Which of 12 crystals of three elements has a density of 2.9 g/cm³, within 0.1 g/cm³? To find out, the density is calculated with HSE06 in VASP for one candidate at a time.

For every candidate the mean atomic mass is known in advance. The values are given below.

```
candidate,mean atomic mass (u)
Hf3TiSe8 (P1),101.3
ScGaO3 (R3c),32.5
Si2N2O (Cmc2_1),20.0
ScVO4 (I4_1/amd),26.6
SiSn5N8 (Pm),52.4
CdSnSb2 (I-42d),118.7
ScAlO3 (R3c),24.0
TiSnO4 (I-4m2),38.4
ScRhTe (half-Heusler),91.8
MgCdSe2 (P-4m2),73.7
SiPbO4 (I-4),49.9
SrCa2Te3 (C2/m),91.8
```

Within crystals of three elements, earlier results show the density mostly rising as the mean atomic mass does, so that a higher mean atomic mass points to a higher density. This guides the selection.

For ScVO4, the first candidate, the calculation gives 3.8 g/cm³. Above the target as it is, this result calls for a crystal with a lower mean atomic mass. The choice falls on Si2N2O, with 20.0 u, which gives 2.8 g/cm³. Here the target of 2.9 g/cm³ is met, and the crystal in question has been found after two runs.